### Search among crystals that contain nitrogen for a wanted shear modulus

Target shear modulus 124.65 GPa, tolerance 3.00 GPa, among 11 crystals that contain nitrogen. Calculations one candidate at a time, PET-OMat-S in UPET. Formation energy of each candidate, from earlier calculations:

| candidate | structure | formation energy (eV/atom) |
|---|---|---|
| TiNbVN3 | P3m1 | −1.23 |
| AlN | P6_3/mmc | −1.35 |
| Zr2HfTiN4 | Cm | −1.78 |
| AlIn3N4 | P-43m | −0.30 |
| ZrNb4N5 | C2/m | −1.12 |
| In3P2N | P3m1 | 0.00 |
| Ti5SnN6 | C2/m | −1.21 |
| TiNb2CN2 | I4/mmm | −1.03 |
| Sc4AlInN6 | C2 | −1.41 |
| Ga3InN4 | P4/mmm | 0.09 |
| TiNb2N3 | I4/mmm | −1.21 |

Among crystals that contain nitrogen, those with a higher formation energy have mostly had a lower shear modulus in earlier results. The choice follows this trend.

1. First run on Ga3InN4: 109.27 GPa.
2. Since the value is below the target, AlIn3N4 follows, with its lower formation energy of −0.30 eV/atom. It gives 69.95 GPa.
3. AlIn3N4 does not follow the rule of thumb: its result is further from the target. Other factors besides the formation energy play a part. Being below the target, this result points to a crystal with a lower formation energy. AlN, whose formation energy is −1.35 eV/atom, gives 119.25 GPa.
4. Straight-line estimate: formation energy −1.47 eV/atom. Next: Sc4AlInN6, at −1.41 eV/atom. Result 124.44 GPa.

The target was 124.65 GPa, and this crystal meets it. Search stopped after four runs.